The question is at which biaxial strain in the (001) plane the volume per atom of In2AsP (Pm) reaches 27.820 Å³, within 0.030 Å³. Calculations with SevenNet-l3i5 in SevenNet answer it. Runs could be performed at -0.5, 0, +0.5 and +1 % and at no other settings.

A first calculation at 0 % gives 28.026 Å³. The value so far is too high. Since stretching a crystal usually gives it more volume, the next setting is -0.5 %, which gives 27.835 Å³. This falls within the tolerance, which concludes the search.